Calculations with PBEsol in GPAW are used to determine the biaxial strain in the (001) plane at which the Fermi velocity of AgMo (P4/mmm) equals 5.76 ×10⁵ m/s, within 0.03 ×10⁵ m/s. Runs can be performed at -1.2, 0, +1.2 and +2.4 %, and at no other setting.

The search starts at 0 %, with a result of 5.89 ×10⁵ m/s. The value is too high. One run does not indicate the direction, so a second run follows at +2.4 %, giving 5.66 ×10⁵ m/s.

The linear estimate from the last two runs is about +1.4 %. The run is made at +1.2 %, the nearest available setting, and gives 5.83 ×10⁵ m/s. The target of 5.76 ×10⁵ m/s falls between the results for +1.2 % and +2.4 %, which are neighbouring settings. Both results miss it by more than the tolerance. The nearest is +1.2 %, which gives 5.83 ×10⁵ m/s. On a straight line between the two, the target corresponds to roughly +1.7 %.